Which of 15 crystals that contain tantalum has an electronic permittivity of 4.6, within 0.1? The electronic permittivity is calculated for one candidate at a time with r2SCAN in the unnamed code. The table below lists the minimum direct gap for each candidate, taken from earlier calculations.

```json
[
  {"candidate": "Ba2ScTaO6", "structure": "Fm-3m", "minimum direct gap (eV)": 3.6},
  {"candidate": "TaNbV2O10", "structure": "Pm", "minimum direct gap (eV)": 2.2},
  {"candidate": "LiTa2AgO6", "structure": "R3", "minimum direct gap (eV)": 2.8},
  {"candidate": "YTaO4", "structure": "C2/c", "minimum direct gap (eV)": 4.8},
  {"candidate": "KTaO3", "structure": "cubic perovskite", "minimum direct gap (eV)": 3.3},
  {"candidate": "YTa3O9", "structure": "Pnma", "minimum direct gap (eV)": 3.3},
  {"candidate": "TaBO4", "structure": "I4_1/amd", "minimum direct gap (eV)": 4.1},
  {"candidate": "KTaO3", "structure": "R-3", "minimum direct gap (eV)": 5.2},
  {"candidate": "Ba2LaTaO6", "structure": "R-3", "minimum direct gap (eV)": 4.3},
  {"candidate": "Mg2TaAlO6", "structure": "Fm-3m", "minimum direct gap (eV)": 2.5},
  {"candidate": "TaAgO3", "structure": "cubic perovskite", "minimum direct gap (eV)": 2.7},
  {"candidate": "LiTaCu2S4", "structure": "P-42m", "minimum direct gap (eV)": 2.4},
  {"candidate": "Ta2MoO8", "structure": "Cmm2", "minimum direct gap (eV)": 1.9},
  {"candidate": "Sc2TaNbO8", "structure": "P2", "minimum direct gap (eV)": 4.2},
  {"candidate": "KTaO3", "structure": "Cmmm", "minimum direct gap (eV)": 3.3}
]
```

The choice is guided by earlier results for crystals that contain tantalum, in which a larger minimum direct gap is mostly accompanied by a lower electronic permittivity.

For Mg2TaAlO6, the first candidate, the electronic permittivity comes out at 4.0. The value lies below the target, so Ta2MoO8, whose minimum direct gap of 1.9 eV is smaller, is calculated next, giving 5.4. A linear estimate from the last two results places the target near a minimum direct gap of 2.2 eV. The closest remaining candidate is TaNbV2O10, at 2.2 eV, which yields 5.1. With the result above the target, LiTaCu2S4 follows, having a minimum direct gap of 2.4 eV, which is larger. Its result is 4.6. The result falls within the tolerance of the target, so this is the crystal being sought.